The task here is to find the biaxial strain in the (0001) plane at which WMoN2 (P3m1) has a density of 12.55 g/cm³, allowing 0.03 g/cm³ either way. The calculations use SevenNet-0 in SevenNet. The settings at which I am able to carry out runs are -2, -1, 0, +1 and +2 %.

I begin at +2 %, which gives 12.06 g/cm³.

My result is too low at this point. Since stretching a crystal usually lowers its density, the next setting should be +1 %. It gives 12.20 g/cm³.

I am moving the right way but have not arrived yet. The next run, at -1 %, gives 12.55 g/cm³.

This result lies within the tolerance of the target value, so no further run is needed.